Calculations with PBEsol in the unnamed code are used to find the strain along [010] under uniaxial stress at which the uniaxial stress of Ga2O3 (C2/m) comes to 3.8 GPa, to within 0.8 GPa. Calculations are available only at -3, -1.5, +1.5 and +3 %.

Starting at +3 %, the calculation gives 7.2 GPa. The value obtained so far is too high. Since more stretching needs more tensile stress, the next setting is +1.5 %, which gives 3.8 GPa. The target of 3.8 GPa is thus reached at +1.5 %, where the calculation gives 3.8 GPa.